**Search of crystals of space group P3m1 that contain tin for a set value of volume per atom**

A volume per atom of 23.796 Å³, to within 0.600 Å³, is sought among 10 crystals of space group P3m1 that contain tin. Each candidate in turn is calculated with PET-OMAD-S in UPET 0.3.1. The search is guided by the mean atomic mass, known for all candidates and given below.

```
candidate    mean atomic mass (u)
ZnSnN2                      53.03
Si2GeSnC2                   45.26
GeSnPb3C3                  106.12
SiSnC                       52.94
Si3Ge4Sn                    61.69
Cu3Au3Sn5Bi                132.01
SiSn3                       96.05
GeSn3C2                     75.46
Zr2Si3Sn2C3                 54.02
CaSn2BiAs                  112.28
```

Previous work on crystals of space group P3m1 that contain tin shows that a higher mean atomic mass usually goes with a larger volume per atom. Within crystals of space group P3m1 that contain tin, this serves as a guide when choosing which candidate to calculate.

The first calculation, for SiSnC, yields 17.894 Å³. The result is below the target, which points to a crystal with a higher mean atomic mass. GeSn3C2, whose mean atomic mass is 75.46 u, gives 19.559 Å³. This is too low, so the next candidate has a higher mean atomic mass: SiSn3, with 96.05 u. It gives 30.641 Å³. The search ends here without a result. By the rule applied and the data gathered, the mean atomic mass of the wanted crystal ought to lie between 75.46 u and 96.05 u. No remaining candidate has a value in this window. The closest approach was 19.559 Å³, for GeSn3C2.